Target: Fermi velocity equal to 4.986 ×10⁵ m/s within 0.100 ×10⁵ m/s, among 12 crystals that contain tantalum. Method PW91, code GPAW, one candidate per run. The input structures are PBE-relaxed. Mean atomic mass is available for all candidates beforehand:

| candidate | mean atomic mass (u) |
|---|---|
| TaNbAsP (Imm2) | 95 |
| TaIr (P4/mmm) | 187 |
| TiTaSi2 (Cmmm) | 71 |
| TaVC (P3m1) | 81 |
| TaRu2W (Pmmm) | 142 |
| TaVN2 (P3m1) | 65 |
| TiTaRu2 (P4/mmm) | 108 |
| TaAg (Cmmm) | 144 |
| TaNbRu2 (Pmmm) | 119 |
| TaMoN (R3m) | 97 |
| TaCu (P4/mmm) | 122 |
| Ta2Mo (Fmmm) | 153 |

The choice is guided by earlier results for crystals that contain tantalum, where a higher mean atomic mass mostly came with a higher Fermi velocity. The calculated Fermi velocity of TaAg, the first candidate, is 5.585 ×10⁵ m/s. Since the value is too high, a lower mean atomic mass is needed. TaCu, with 122 u, gives 5.049 ×10⁵ m/s. This crystal meets the target within the tolerance. Total: two runs.